To find which of 12 crystals of three elements reaches a formation energy of −0.912 eV/atom within 0.060 eV/atom, the formation energy is calculated for one candidate after another with RPBE in SIESTA.

Candidates and their mean nearest-neighbour distance, from prior calculations:

| candidate | mean nearest-neighbour distance (Å) |
|---|---|
| Fe2Ni9Pt (P4/mmm) | 2.52 |
| ZrWC (Ima2) | 2.43 |
| CaPdBr6 (R-3) | 2.60 |
| PdPtSi2 (Pm) | 2.47 |
| Ta2WGe6 (C222) | 2.69 |
| Zr3Ta2Si3 (P6_3/mcm) | 2.73 |
| TlNiF3 (cubic perovskite) | 2.27 |
| TaVN (P4/nmm) | 2.15 |
| Sc3InN4 (P4/mmm) | 2.26 |
| GaInS2 (P4/mmm) | 2.78 |
| NbGe2Sn (P-4m2) | 2.63 |
| Hf2Ta3C5 (R-3m) | 2.27 |

The choice follows a trend seen in earlier results for crystals of three elements: where the mean nearest-neighbour distance is larger, the formation energy is mostly higher. Starting with NbGe2Sn gives a formation energy of 0.527 eV/atom. This is too high, so the next candidate has a smaller mean nearest-neighbour distance: TaVN, with 2.15 Å. It gives −0.877 eV/atom. This is the crystal that was looked for, after two runs.